**Target maximum zone-centre phonon frequency without LO shift among crystals of space group P3m1**

Which of 8 crystals of space group P3m1 has a maximum zone-centre phonon frequency without LO shift of 347.5 cm⁻¹, within 10.0 cm⁻¹? Maximum zone-centre phonon frequency without LO shift is calculated for one candidate at a time with PET-OMat-S in UPET 0.3.1.

Earlier calculations give the following mean nearest-neighbour distance for each candidate.

| candidate | mean nearest-neighbour distance (Å) |
|---|---|
| Mn3Cu2PtSb3 | 2.65 |
| AlGaBiSb | 2.73 |
| Li18Si3Sn5 | 2.68 |
| AlGa5SbN5 | 2.02 |
| Al2Ga3In3P8 | 2.43 |
| ZrCrMo4N6 | 2.15 |
| ZrTiMoN3 | 2.17 |
| ZrTiRuN3 | 2.13 |

The choice of the next candidate follows a trend seen in earlier results for crystals of space group P3m1: a larger mean nearest-neighbour distance mostly comes with a lower maximum zone-centre phonon frequency without LO shift.

The first candidate is ZrCrMo4N6. Its maximum zone-centre phonon frequency without LO shift is 579.8 cm⁻¹. This is too high, so a crystal with a larger mean nearest-neighbour distance is next: Al2Ga3In3P8, with 2.43 Å. It gives 437.9 cm⁻¹. Fitting a straight line to the last two points gives a mean nearest-neighbour distance of about 2.61 Å. Mn3Cu2PtSb3, at 2.65 Å, is the nearest match left. It yields 193.1 cm⁻¹. Status: no match. Expected mean nearest-neighbour distance range, from the results so far and the search rule: 2.43 Å to 2.65 Å. Untried candidates in that range: none. Closest result: Al2Ga3In3P8, with 437.9 cm⁻¹.